**Which of the crystals that contain cobalt has the wanted mean nearest-neighbour distance**

This entry searches 9 crystals that contain cobalt for a mean nearest-neighbour distance of 2.400 Å, within 0.010 Å. Each candidate is calculated in turn with LDA in VASP 6.6.1. Each candidate is listed below with its mean atomic mass, which is already known.

| candidate | structure | mean atomic mass (u) |
|---|---|---|
| CoGe | zinc blende | 65.78 |
| Co3Pd3Sn2 | R3m | 91.68 |
| ZrCo6Ge6 | P6/mmm | 67.74 |
| In3CoAu | P3m1 | 120.07 |
| TiCoSi | Pnma | 44.96 |
| HfCoNiSi2 | C2/m | 70.46 |
| FeCo | CsCl type | 57.39 |
| MnCoAgSn | F-43m | 85.11 |
| Fe3CoPd8 | P2/m | 89.82 |

Earlier results for crystals that contain cobalt show that a higher mean atomic mass mostly goes with a larger mean nearest-neighbour distance. This guides the choice of candidates.

MnCoAgSn is calculated first. It gives 2.661 Å. This is too high. A crystal with a lower mean atomic mass is next: TiCoSi, with 44.96 u. It gives 2.353 Å. A straight line through the last two results puts the target at a mean atomic mass of about 51.09 u. Of the candidates left, FeCo comes nearest, with 57.39 u. It gives 2.393 Å. This crystal is the match. The search took three runs.